Question: which of 9 crystals that contain beryllium has a minimum direct gap of 4.29 eV, within 0.10 eV? We calculate the minimum direct gap with PBEsol in VASP, one candidate at a time. Known mean nearest-neighbour distances of the candidates, from earlier calculations:

| candidate | structure | mean nearest-neighbour distance (Å) |
|---|---|---|
| BeCd3TeSe3 | P3m1 | 2.5075 |
| Be2TeSe | P-4m2 | 2.2982 |
| BeSiN2 | Pna2_1 | 1.7463 |
| CaBe3O4 | P-62c | 1.6785 |
| Be2GaCuS4 | I-42m | 2.1569 |
| MgBeSe2 | P3m1 | 2.3118 |
| ZnBeTe2 | P3m1 | 2.4871 |
| BeMoO4 | I-4 | 1.6398 |
| ZnBeCd2Se4 | Pmm2 | 2.3927 |

The choice is guided by earlier results for crystals that contain beryllium, in which a larger mean nearest-neighbour distance mostly meant a smaller minimum direct gap. First candidate: BeCd3TeSe3. Its minimum direct gap comes out at 0.79 eV. Since that is too low, we pick a crystal with a smaller mean nearest-neighbour distance, namely CaBe3O4 at 1.6785 Å. It gives 3.81 eV. Below target. Next is BeMoO4, with a smaller mean nearest-neighbour distance of 1.6398 Å. Result: 4.24 eV. That matches the target of 4.29 eV, so this crystal is the one, found after three runs.